For InTlB2O6 (R-3), we search for the biaxial strain in the (11-20) plane that yields a band gap of 1.793 eV within 0.007 eV, running BLYP calculations in Quantum ESPRESSO 7.5. A prior relaxation with r2SCAN supplies the crystal structures for these calculations. Only the settings -3, -2, -1 and 0 % enter the calculations, so the answer must come from among them.

A first run at −1 % returns 1.712 eV. The first value is too low, but the way up is not yet clear. A run at 0 % gives 1.663 eV. A linear estimate places the target at about −2.7 %. Taking the nearest available setting, −3 %, we obtain 1.796 eV. This meets the target of 1.793 eV within the tolerance, so no further runs are needed.

The following table collects each run in turn, from first to last.

| strain (%) | band gap (eV) |
|---|---|
| −1 | 1.712 |
| 0 | 1.663 |
| −3 | 1.796 |